## Choice of a crystal among crystals that contain mercury by band gap

The task is to find, among 10 crystals that contain mercury, one with a band gap of 3.366 eV within 0.050 eV. Candidates are calculated one by one with B3LYP in VASP 6.6.1. The geometries used here had been relaxed with PBEsol. The mean atomic mass of each candidate is already known:

```json
[
  {"candidate": "GaAgHg2S4", "structure": "Pmn2_1", "mean atomic mass (u)": 88.4},
  {"candidate": "ZnHg2Te3", "structure": "P3m1", "mean atomic mass (u)": 141.6},
  {"candidate": "Mg2ZnHgTe3Se", "structure": "Pm", "mean atomic mass (u)": 97.0},
  {"candidate": "Hg4TeSeS2", "structure": "P-4m2", "mean atomic mass (u)": 134.1},
  {"candidate": "Na2HgO2", "structure": "I4/mmm", "mean atomic mass (u)": 55.7},
  {"candidate": "CdHg2Te2Se", "structure": "P3m1", "mean atomic mass (u)": 141.3},
  {"candidate": "MgHgTeSe", "structure": "R3m", "mean atomic mass (u)": 107.9},
  {"candidate": "Zn2Hg2Te2SeS", "structure": "P3m1", "mean atomic mass (u)": 112.3},
  {"candidate": "Cd3Hg2Te4S", "structure": "Cm", "mean atomic mass (u)": 128.1},
  {"candidate": "ZnHgTeSe", "structure": "R3m", "mean atomic mass (u)": 118.1}
]
```

For crystals that contain mercury, earlier results link a higher mean atomic mass to a smaller band gap in most cases. The choice of the next candidate follows this trend.

For the first candidate, Cd3Hg2Te4S, the band gap comes out as 0.957 eV.

Since the value lies below the target, Na2HgO2 is chosen next for its lower mean atomic mass of 55.7 u. It yields 3.382 eV.

This crystal meets the target of 3.366 eV within the tolerance and is the one that was looked for.